Which biaxial strain in the (010) plane gives HfTiC2 (Pmmn) the mean nearest-neighbour distance I wanted

I wanted to find the biaxial strain in the (010) plane at which HfTiC2 (Pmmn) has a mean nearest-neighbour distance of 2.2250 Å, give or take 0.0010 Å, and used SevenNet-l3i5 in SevenNet 0.13.0 to get there. Keep in mind that I can only compute at 0, +0.75, +1.5 and +2.25 %.

First I tried +1.5 %. That gives 2.2315 Å.

The result so far is too high, and stretching a crystal usually moves its atoms apart. That points to 0 %, and the run there gave 2.2137 Å.

From a linear estimate on the last two runs, the target should be at about +0.95 %. I went with +0.75 %, the nearest option, and it gives 2.2245 Å.

That meets the target within the tolerance, after three runs.